**Finding the pressure that gives LiCuS (half-Heusler) its target volume per atom**

We want the pressure at which the volume per atom of LiCuS (half-Heusler) comes to 12.96 Å³, give or take 0.08 Å³, and we are finding it with PET-OMAD-S in UPET 0.3.1. The available settings are 0, 4, 8 and 12 GPa, and nothing in between can be run.

Starting from 0 GPa, we get 13.65 Å³.

Our current value is too high, and pressure lowers the volume per atom. That tells us which side to search, so the next setting was 4 GPa, giving 13.01 Å³.

We are now within the tolerance of the target, so no further runs are needed. In total the search took two runs.